Which of 10 crystals that contain gallium has a band gap of 2.01 eV, within 0.10 eV? We calculate the band gap of one candidate at a time with HSE06 in VASP 6.6.1. All calculations start from crystal structures that LDA has already relaxed.

The following table gives the known mean atomic mass of each candidate.

| candidate | structure | mean atomic mass (u) |
|---|---|---|
| ScAl2GaP4 | Pm | 36.6 |
| Al2Ga3Sb3As2 | R3m | 77.8 |
| GaInO3 | P6_3/mmc | 46.5 |
| AlGa4As3P2 | R3m | 59.3 |
| Ga6Sb2As3P | Pmm2 | 76.5 |
| GaInP2 | P-4m2 | 61.6 |
| Al3Ga3As5P | P3m1 | 58.0 |
| Al3Ga3Sb5As | Cm | 81.2 |
| GaInAs2 | P-4m2 | 83.6 |
| ScAlGaInO6 | R3 | 35.2 |

In earlier results for crystals that contain gallium, candidates whose mean atomic mass is higher mostly have a band gap that is smaller. This guides which one the search tries.

The first candidate is ScAlGaInO6, and its band gap comes out at 5.17 eV. Since the value lies above the target, we choose Ga6Sb2As3P for its higher mean atomic mass, 76.5 u. Its result is 1.25 eV. That is too low, so we pick a crystal with a lower mean atomic mass: GaInP2, with 61.6 u. It gives 2.01 eV. The result meets the target of 2.01 eV, so this crystal is the answer.